We have 10 crystals of space group C2 and want the one whose band gap is 2.3 eV, within 0.1 eV. Each candidate gets its own r2SCAN calculation in VASP, one after another. To guide the choice, this is the mean atomic mass of every candidate, already known:

```
candidate    mean atomic mass (u)
Cd2Sn2BiSb3                129.56
AlGa3Ag4S8                  57.76
Cd4GeSn3As8                 92.36
Lu4S5O                      87.62
AlGa3Ag4Se8                 81.21
Si2GePbO8                   38.67
LaTa2AlO8                   54.65
Al3GaCd2Se8                 71.95
AlGa3Ag4Te8                105.53
Ta3NbP4                     94.96
```

What guides the choice is a trend in earlier results for crystals of space group C2: where the mean atomic mass is higher, the band gap is mostly smaller.

Our first pick is Cd2Sn2BiSb3. It comes out at 0.0 eV. The value is too low. The next choice is therefore AlGa3Ag4Se8, which has a lower mean atomic mass of 81.21 u, and its result is 1.0 eV. We're below the target, so we pick LaTa2AlO8, whose mean atomic mass of 54.65 u is lower. That gives 3.9 eV. Drawing a straight line through the last two points, the target should sit near a mean atomic mass of 69.30 u. The closest remaining candidate is Al3GaCd2Se8, at 71.95 u, which gives 2.3 eV. That matches the target of 2.3 eV, so this is the crystal the search was after.